**A target maximum atomic spin moment among films that contain palladium**

Among 15 films that contain palladium, the aim is to find one whose maximum atomic spin moment equals 0.824 μB to within 0.100 μB. Candidates are calculated one after another with PBE in FLEUR. Earlier calculations give the density of states near the Fermi level of each candidate, listed in the following table.

```
candidate        crystal structure                     film  DOS within 0.2 eV of the Fermi level (states/eV per atom)
FeCo2Ni2Pd(001)                  –  12 Å, Pd at the surface                                                        1.0
Fe3CoPd(0001)                    –   8 Å, Pd at the surface                                                        1.0
CoPd(111)                        –   8 Å, Pd at the surface                                                        0.9
CoPdPt2(100)                     –   9 Å, Co at the surface                                                        1.5
CoNi3PdPt(100)                   –  13 Å, Pd at the surface                                                        1.4
FePd(110)                   P4/mmm                    9.6 Å                                                        0.9
FeCoPd(0001)                     –  12 Å, Pd at the surface                                                        0.8
MnCoPd2(110)                  Pmmm                    8.9 Å                                                        1.0
FePd3(111)              Cu3Au type                    9.0 Å                                                        0.8
Co5Pd2(0001)                     –  14 Å, Pd at the surface                                                        1.0
NiPdPt2(100)                     –   9 Å, Ni at the surface                                                        1.8
Pd2Pt2Ru(100)                    –   8 Å, Ru at the surface                                                        1.5
NiAg2Pd(110)                  Pmmm                    9.1 Å                                                        1.0
Ni2Pd(11-20)                     –   8 Å, Pd at the surface                                                        1.9
Ni3Pd(111)              Cu3Au type                    8.4 Å                                                        1.8
```

For films that contain palladium, earlier results indicate that the density of states near the Fermi level and the maximum atomic spin moment mostly move in opposite directions: a higher density of states near the Fermi level tends to accompany a smaller value of maximum atomic spin moment. The choice of candidates follows this. The calculation for FeCo2Ni2Pd(001), taken first, yields 2.754 μB. This result is too high, so the next candidate has a higher density of states near the Fermi level: NiPdPt2(100), with 1.8 states/eV per atom. It gives 0.997 μB. The last two results, joined by a straight line, point to a density of states near the Fermi level of about 1.9 states/eV per atom. Ni2Pd(11-20), with 1.9 states/eV per atom, is the closest remaining candidate and gives 0.839 μB. This crystal matches the target 0.824 μB, so the search stops here after three runs.